We look for the biaxial strain in the (001) plane that brings the volume per atom of Tl3AsSe2S (Cm) to 27.12 Å³ within 0.04 Å³, using PBEsol in VASP. Runs are possible at 0, +0.75, +1.5 and +2.25 %, and at no other setting.

We begin with 0 %. The result is 27.05 Å³. We know that stretching a crystal usually gives it more volume. With the current value too low, this points to +0.75 %, which yields 27.23 Å³. We find no setting that satisfies the tolerance. The target 27.12 Å³ falls between the results of the adjacent settings 0 % and +0.75 %. The nearer one is 0 %, at 27.05 Å³, and a straight line through both results crosses the target at about +0.29 %.